Search log for Si4Ge3Sn4C5 (P3m1): which pressure gives a lattice parameter c of 25.7703 Å, with a tolerance of 0.0300 Å? Each point is an LDA calculation in CP2K 2026.2. We can run at 0, 1.5, 3 and 6 GPa, with nothing in between.

Starting point 0 GPa yields 26.3766 Å.

Result too high at this point. It is known that pressure usually shortens the lattice parameters. Following that, 1.5 GPa was tried and gave 26.2105 Å.

A straight line through the last two runs reaches the target near 5.5 GPa. The nearest available setting is 6 GPa, which gives 25.7818 Å.

Close enough to 25.7703 Å. Done after three runs.